### HfSi2N4 (R3m): adjusting biaxial strain in the (11-20) plane to reach a required density

We seek the biaxial strain in the (11-20) plane for which the calculated density of HfSi2N4 (R3m) equals 6.836 g/cm³ within 0.010 g/cm³. All runs use MACE-MPA-0 in MACE 0.3.16. The setting can take only the values -3, -2, -1 and 0 %, and each run uses one of these.

At 0 %, the starting point, the result is 6.580 g/cm³. The current value is too low, and stretching a crystal usually lowers its density. Accordingly, -2 % is chosen next. It gives 6.757 g/cm³. The last two results, joined by a straight line, meet the target at about -2.9 %. At -3 %, the available setting closest to this, the result is 6.839 g/cm³. This meets the target of 6.836 g/cm³ within the tolerance. The search is complete.

The table that follows summarizes every run above, ordered as performed.

<table>
<tr><th>strain (%)</th><th>density (g/cm³)</th></tr>
<tr><td>0</td><td>6.580</td></tr>
<tr><td>-2</td><td>6.757</td></tr>
<tr><td>-3</td><td>6.839</td></tr>
</table>